## Formation energy among crystals that contain iridium

The task is to find, among 11 crystals that contain iridium, a crystal whose formation energy is -0.59 eV/atom to within 0.04 eV/atom. The formation energy is computed with SevenNet-l3i5 in SevenNet, one crystal after another. Previous calculations have already given the mean nearest-neighbour distance of all candidates, summarised below.

| candidate | structure | mean nearest-neighbour distance (Å) |
|---|---|---|
| Ga2Ir | P4/mmm | 2.5901 |
| TiNi2IrSi4 | Pm | 2.4193 |
| RbLaIrO4 | I4mm | 2.1653 |
| Pd3Ir | Cu3Au type | 2.7805 |
| Pd3IrSi4 | P4mm | 2.4683 |
| NiIrRu2Ge2 | P-4m2 | 2.4844 |
| CuIrW2 | Pmm2 | 2.7300 |
| Co3IrSi4 | R3 | 2.3554 |
| Al3NiPtIr | P4mm | 2.5728 |
| Co2PtIr | I-4m2 | 2.6417 |
| CoIrRu2 | I4/mmm | 2.6646 |

In earlier work on crystals that contain iridium, crystals with a larger mean nearest-neighbour distance mostly had a higher formation energy. We rely on this trend, within crystals that contain iridium, to pick the next candidate. The first candidate is NiIrRu2Ge2, and its formation energy comes out as -0.15 eV/atom. The value exceeds the target, so Co3IrSi4, with a smaller mean nearest-neighbour distance of 2.3554 Å, comes next and gives -0.61 eV/atom. The search ends here, since this is the crystal we wanted.